The goal is the biaxial strain in the (110) plane at which AlAs (zinc blende) has a mean nearest-neighbour distance of 2.4824 Å, to within 0.0010 Å. Each run uses PBE in SIESTA 5.4.2. Calculations can be done for -0.75, 0, +0.75 and +1.5 % and for no other setting.

We start at 0 % and get 2.4948 Å. So far the result is too high. We know that stretching a crystal usually moves its atoms apart. That points to -0.75 %, which gives 2.4820 Å. The target is 2.4824 Å, and this result lies within the tolerance. We stop here. For exactly 2.4824 Å, interpolation suggests about -0.727 %.